**Setting the volume per atom of CoRh (R-3m) by means of pressure**

Runs with PET-OMat-S in UPET are used to find the pressure at which CoRh (R-3m) reaches a volume per atom of 11.83 Å³. A deviation of up to 0.04 Å³ is accepted. Calculations are available only at 0, 4, 8 and 12 GPa.

A first calculation at 8 GPa yields 11.94 Å³. A result that is too high calls for a change of setting. The change is chosen because pressure lowers the volume per atom. 12 GPa is taken next. It yields 11.76 Å³. The target is 11.83 Å³. It lies between the results of 8 GPa and 12 GPa, which are next to each other. Neither is close enough. The best available setting is 12 GPa, giving 11.76 Å³. Interpolating between the two gives about 10.4 GPa.